Identifying, among crystals of four elements, a crystal of given maximum zone-centre phonon frequency without LO shift

Which of 13 crystals of four elements has a maximum zone-centre phonon frequency without LO shift of 360.5 cm⁻¹, within 20.0 cm⁻¹, is determined by calculating the maximum zone-centre phonon frequency without LO shift of one candidate at a time with r2SCAN in the unnamed plane-wave code. Values of mean nearest-neighbour distance for the candidates, as obtained in earlier calculations, are collected below.

| candidate | structure | mean nearest-neighbour distance (Å) |
|---|---|---|
| AlCuIrRu | P4mm | 2.528 |
| MgAg2SnTe4 | I-42m | 2.789 |
| SrMoTeO6 | P312 | 2.027 |
| SrHfAl2O6 | R32 | 1.955 |
| HgSnCO | R3m | 2.088 |
| Mg2ZnHgSe4 | P4mm | 2.598 |
| K3Ta2NbO9 | P4/mmm | 2.160 |
| MgGeSbN | P3m1 | 2.121 |
| Zn3Cd2SeS4 | I-4m2 | 2.417 |
| AlGaCO | R3m | 1.924 |
| Li2CdGeSe4 | I-42m | 2.445 |
| Mg2Zn2CdO5 | Imm2 | 1.995 |
| LiAgB2S4 | I-4 | 2.082 |

Among crystals of four elements, a larger mean nearest-neighbour distance has in earlier results mostly gone with a lower maximum zone-centre phonon frequency without LO shift, and the choice is made accordingly.

Starting with SrMoTeO6, the calculated maximum zone-centre phonon frequency without LO shift is 703.4 cm⁻¹. This is above the target, so a crystal with a larger mean nearest-neighbour distance is taken next: Li2CdGeSe4, with a mean nearest-neighbour distance of 2.445 Å. It gives 356.5 cm⁻¹. With this result the target of 360.5 cm⁻¹ is met within the tolerance, and the search among the crystals ends here.